This search looks for a volume per atom of 30.03 Å³, within 0.40 Å³, among 11 crystals of space group R-3m that contain sulfur, calculating one candidate at a time with SCAN in VASP. The table lists the known mean atomic mass of each candidate.

| candidate | mean atomic mass (u) |
|---|---|
| Ni3Pb2S2 | 94 |
| InAgS2 | 72 |
| Sc2SeS | 50 |
| Sn2TeS | 99 |
| NaYS2 | 44 |
| Pb8TeSeS6 | 129 |
| Ge2Sn2Se3S | 81 |
| RbBiS2 | 90 |
| Pb2TeS | 144 |
| PbSnS2 | 98 |
| Sc2GeS | 49 |

In earlier results for crystals of space group R-3m that contain sulfur, those with a higher mean atomic mass mostly have a larger volume per atom. The choice of candidate follows this trend.

The first run, on Sc2SeS, yields 19.03 Å³. Too low, so the search moves to a higher mean atomic mass and takes Pb2TeS (144 u), which yields 30.07 Å³. This crystal is the one sought, and the search ends.